Adjustment of thickness of a film with (11-20) faces to reach a specified electron affinity for ZnAlPS (R3m)

For ZnAlPS (R3m), the thickness of a film with (11-20) faces yielding an electron affinity of 3.895 eV to within 0.010 eV is sought. r2SCAN+D3(BJ)-ATM calculations with the unnamed plane-wave code are used for this purpose. Only the settings 5.7, 9.6, 13.4 and 17.2 Å were accessible to the calculations.

A value of 3.818 eV results from the initial calculation at 17.2 Å.

The value from the first run at an extreme setting was found to be too low, which left settings on one side only. 13.4 Å was taken next and gave 3.900 eV. The result falls within the tolerance, and the search was terminated at this point.